## Solution: choosing one of the crystals of space group F-43m by its density

The task is to pick from 13 crystals of space group F-43m one whose density is 6.0 g/cm³, to within 0.3 g/cm³. I run PBE calculations in VASP for one candidate after another. Known in advance is the mean atomic mass of each candidate, as follows.

```
candidate,mean atomic mass (u)
ZrHfW4,167.5
LiMgInNi,51.2
CaZrHfPbO6,61.3
SrTiNbSnO6,44.3
ZrHfAlFe,88.1
TiNbAlMo,65.9
FeCoAgPb,107.5
BaZrSnPbO6,65.0
LiTi4CuS8,37.0
BeSO4,17.5
ZnFeCo4S8,43.8
KSrTiBiO6,48.0
NdTaZnPbO6,69.4
```

I choose using a trend from earlier results for crystals of space group F-43m: where the mean atomic mass is higher, the density is mostly higher as well. First I calculate BaZrSnPbO6: 7.4 g/cm³. To bring the value down I need a lower mean atomic mass, so I calculate KSrTiBiO6 (48.0 u) and find 5.9 g/cm³. This is the crystal I was looking for, found after two runs.